To find a band gap of 0.9 eV, within 0.1 eV, among 15 films that contain cadmium, I ran PBEsol calculations in VASP for one candidate after another.

Earlier calculations provide the mean nearest-neighbour distance for every candidate, as shown in the following table.

\begin{tabular}{lrrr}
\hline
candidate & crystal structure & film & mean nearest-neighbour distance (Å) \\
\hline
V2CdO6(010) & C2/m & 5.4 Å & 1.742 \\
MgCdSe2(010) & Pmn2\_1 & 8.5 Å & 2.564 \\
CdS(110) & zinc blende & 8.3 Å & 2.472 \\
CdSe2O5(001) & C2/c & 13.1 Å & 1.777 \\
Cd2PI(11-20) & P3m1 & 6.5 Å & 2.557 \\
CdAu(11-20) & R-3m & 9.0 Å & 2.788 \\
CdAuSn8(010) & C222 & 5.9 Å & 2.823 \\
MgZnCd2S4(010) & Cm & 4.0 Å & 2.331 \\
Cd5Te2S3(110) & – & 10 Å, Te at the surface & 2.535 \\
KCdSb(100) & P4/nmm & 9.6 Å & 3.064 \\
Cd2TeSe(100) & P4/nmm & 8.3 Å & 2.629 \\
CdSb(010) & Pbca & 12.4 Å & 2.788 \\
MgZn3CdS5(11-20) & R3m & 7.8 Å & 2.305 \\
MgCd3(0001) & P6\_3/mmc & 5.0 Å & 3.067 \\
Zn4CdSe5(100) & I-4m2 & 4.0 Å & 2.388 \\
\hline
\end{tabular}

Among films that contain cadmium, a larger mean nearest-neighbour distance has generally gone together with a smaller band gap in earlier results. The selection here is guided accordingly. Starting with KCdSb(100), the result is 0.4 eV. Too low, so CdAuSn8(010) was next, as its mean nearest-neighbour distance of 2.823 Å is smaller. The result was 0.0 eV. For CdAuSn8(010), the outcome departed from the target instead of approaching it, indicating that the mean nearest-neighbour distance is only a rough guide. Since the result is below the target, I chose a crystal with a smaller mean nearest-neighbour distance, namely Cd5Te2S3(110) (2.535 Å), which gave 0.9 eV. This is the crystal in question, and the search ends after three runs.